### TaVO5 (P2_1/m): thickness of a film with (010) faces required for a given mean nearest-neighbour distance

This search determined the thickness of a film with (010) faces at which the mean nearest-neighbour distance of TaVO5 (P2_1/m) equalled 1.8002 Å within 0.0009 Å, using CHGNet 0.3.0 in the chgnet package. Only the settings 3.7, 5.6, 7.4 and 9.3 Å were open to calculation.

The run at 3.7 Å came first and gave 1.7835 Å.
The value from the first run was too low, and that run had already used a setting at the limit of the range. This left settings on one side only. The run with 7.4 Å gave 1.7921 Å.
The direction was right but the step too short, and a run further on, at 9.3 Å, followed, giving 1.8007 Å.
The target of 1.8002 Å was thereby met within the tolerance, and the search ended after three runs.